Which of 13 crystals that contain oxygen reaches a lattice thermal conductivity at 300 K of 16 W/(m K), within 1 W/(m K), is settled by calculation. With PBEsol in VASP 6.6.1, the candidates are treated one at a time. The table below lists the Debye temperature of each candidate, as known from earlier calculations.

```
candidate        elastic Debye temperature (K)
Sr6SnO8 (Fm-3m)                            424
K2HgO2 (I4/mmm)                            216
Sr2CaO3 (P-3m1)                            489
LaYO3 (P3m1)                               347
ZrHfO4 (I4_1/a)                            451
Al2O3 (R-3c)                              1008
CaAlPO (P6_3mc)                            532
Mg3Zn2O5 (R-3m)                            675
MgO (rock salt)                            930
CaMgO2 (R-3m)                              729
CdGeO3 (R-3)                               424
ZrHf3O8 (P2/m)                             503
GeO2 (I4_1/amd)                            610
```

The choice is guided by what earlier results show for crystals that contain oxygen: a higher Debye temperature usually comes with a higher lattice thermal conductivity at 300 K.

The first candidate is K2HgO2, whose lattice thermal conductivity at 300 K comes out as 3 W/(m K).

This is too low, so the next candidate should have a higher Debye temperature: Sr6SnO8, with a Debye temperature of 424 K. It gives 5 W/(m K).

The value falls short, so we pick GeO2, whose Debye temperature is higher at 610 K. It yields 31 W/(m K).

A straight line through the last two results puts the target at a Debye temperature of about 503 K. Of the remaining candidates, ZrHf3O8 comes nearest, at 503 K, and it gives 16 W/(m K).

The result meets the target of 16 W/(m K) within the tolerance, and this crystal is the one sought.